**Finding the pressure that gives SrO (rock salt) a chosen density**

At which pressure does the density of SrO (rock salt) reach 5.48 g/cm³, to within 0.04 g/cm³? Calculations with AM05 in Quantum ESPRESSO are used to find out. Runs are possible at 0, 4, 8, 12 and 16 GPa and at no other settings.

The search starts at 0 GPa. The result there is 5.08 g/cm³. As things stand the result is too low. We know that pressure raises the density, and this points towards 8 GPa. That setting gives 5.48 g/cm³. Since this is close enough to 5.48 g/cm³, the search ends at this point.